PBE calculations in Quantum ESPRESSO 7.5, one candidate at a time, are used to find which of 10 crystals of space group P6_3/mmc reaches a mean nearest-neighbour distance of 2.52 Å within 0.03 Å. The mean atomic mass, already known, is listed for each candidate:

```
candidate  mean atomic mass (u)
Ti2Ga                        55
ScTlS2                       78
NaLiSe2                      47
BaCuP                        77
CsMgBr3                      79
V2InC                        57
NaLiS2                       24
InCoO3                       44
In2Cu2O5                     49
Al3Ir                        68
```

For crystals of space group P6_3/mmc, earlier results link a higher mean atomic mass mostly to a larger mean nearest-neighbour distance. This guides the selection.

The calculation begins with BaCuP and yields 2.74 Å.

To lower the result, the next candidate has a lower mean atomic mass: Al3Ir at 68 u, yielding 2.52 Å.

The search stops here: this is the crystal sought.